Among 12 crystals of four elements, which one reaches a minimum direct gap of 3.9 eV, within 0.2 eV? Candidates are calculated one by one with HSE06@PBE in GPAW. For the structures themselves, a prior relaxation with PBE was used. Already known for every crystal is the mean atomic mass, given in the table below.

| candidate | structure | mean atomic mass (u) |
|---|---|---|
| NaLaZr2O6 | Imm2 | 44.03 |
| Al2GaP2N | I-4m2 | 33.27 |
| Li6WSiO8 | Pm | 23.85 |
| CsLaNb2O7 | P4/mmm | 51.78 |
| KLiTa2O6 | R3 | 50.39 |
| Li3PSe2S2 | P-42_1m | 34.23 |
| Mg3Cd3Se2S4 | P3m1 | 58.03 |
| NbAlPb2O6 | P4/mmm | 63.03 |
| KLiTa2O6 | Amm2 | 50.39 |
| Mg2ZnCdTe4 | Pm | 92.10 |
| MgPbTeSe | R3m | 109.52 |
| Cs2InAuBr6 | Pmn2_1 | 105.70 |

For crystals of four elements, earlier results suggest that a higher mean atomic mass usually comes with a smaller minimum direct gap, so the choice follows that trend.

The first candidate is Li6WSiO8, and its minimum direct gap comes out as 5.3 eV. Since the result is above the target, I picked KLiTa2O6 (Amm2), with a higher mean atomic mass of 50.39 u, and got 4.6 eV. To bring the value down, Mg3Cd3Se2S4 is next, as its mean atomic mass is higher (58.03 u). The result is 2.1 eV. A straight line through the last two results puts the target at a mean atomic mass of about 52.53 u. Of those left, CsLaNb2O7 comes nearest (51.78 u), and it gives 3.8 eV. With 3.8 eV, CsLaNb2O7 is within range of 3.9 eV. In total it took four runs.